The goal is to find, among 13 crystals that contain indium, one with a band gap of 2.2 eV ± 0.1 eV. Each candidate is calculated with optB88-vdW in SIESTA. Structures come from an earlier relaxation with PBEsol.

The table below lists the known mean atomic mass for every candidate.

```
candidate       structure  mean atomic mass (u)
ScGaIn2N4            R-3m                 50.04
YAlInN3              I4mm                 45.45
Ba4Mg2In2Si3Ge       Fmm2                 82.04
Ga4In4Bi4Sb3As        R3m                125.89
GaIn2P3              P3m1                 65.38
Ga3InCu4O8          P-3m1                 44.14
AlIn2As3            I-4m2                 80.23
Sc3GaIn2N6           C2/m                 43.19
LiInH2F2              R3m                 26.96
InAg2Sn              P3m1                112.32
GaIn2N3             P-3m1                 56.90
Al2GaIn2P5             Cm                 50.82
Al3Ga2InAs2P4          P1                 50.75
```

Among crystals that contain indium, a higher mean atomic mass has mostly gone with a smaller band gap in earlier results. The search uses this to pick candidates. The search begins with Ga4In4Bi4Sb3As, whose band gap is 0.0 eV. That is too low, so a crystal with a lower mean atomic mass comes next: Sc3GaIn2N6, with a mean atomic mass of 43.19 u. It gives 1.8 eV. Too low. The next candidate, LiInH2F2, has a lower mean atomic mass of 26.96 u and gives 2.2 eV. It is the crystal that was looked for, found after three runs.